Searching crystals of space group R3m that contain oxygen for one with the wanted volume per atom

Among 8 crystals of space group R3m that contain oxygen, the aim was to find one whose volume per atom is 12.1 Å³, give or take 0.1 Å³. Each candidate was calculated in turn with PBE+U, using VASP. The mean atomic mass of every candidate is already known and is listed below.

```
candidate    mean atomic mass (u)
KMn11O17                    31.57
Co3PO7                      29.07
Cr3AsO7                     31.17
Al3Fe2AgO8                  30.61
Cr3PO7                      27.18
MnCr3Ag2O8                  39.62
Ba4MnOs2O12                 61.93
Cr3SbO7                     35.43
```

Past results for crystals of space group R3m that contain oxygen show the mean atomic mass and volume per atom rising together for the most part, with a higher mean atomic mass generally meaning a larger volume per atom. That shaped the order of the search.

The first candidate was KMn11O17, with a volume per atom of 13.5 Å³.

That is too high, so the next candidate had a lower mean atomic mass: Cr3PO7, at 27.18 u. It gave 12.1 Å³.

So this is the crystal in question, and the search ended after two runs.